### Finding the biaxial strain in the (0001) plane that gives Al3Pt2 (P-3m1) a chosen strain normal to the plane

The aim is to find the biaxial strain in the (0001) plane at which Al3Pt2 (P-3m1) has a strain normal to the plane of −0.8 %, to within 0.2 %. Each trial setting is calculated with vdW-DF-C09 using SIESTA. Runs are available at -3, -1.5, +1.5 and +3 % and at no other settings.

Starting at +3 %, we get a result of −1.7 %.

The value obtained so far is too low. Since a crystal that is stretched in a plane usually gets thinner across it, the next run uses +1.5 %, which gives −0.9 %. This is within the tolerance, so the search is complete.